Mean nearest-neighbour distance of LaLuO3 (P2_1/m) as a function of biaxial strain in the (001) plane

For LaLuO3 (P2_1/m), which biaxial strain in the (001) plane gives a mean nearest-neighbour distance of 2.2433 Å? Within 0.0006 Å is close enough. Calculations with MACE-MPA-0 in MACE 0.3.16 will tell. We can only run the calculations at -1, 0, +1 and +2 %.

A first calculation at 0 % gives 2.2506 Å.

The value is above the target. To find out which way to move, we add a run at +2 %. This gives 2.2437 Å. This meets the target of 2.2433 Å. We stop here.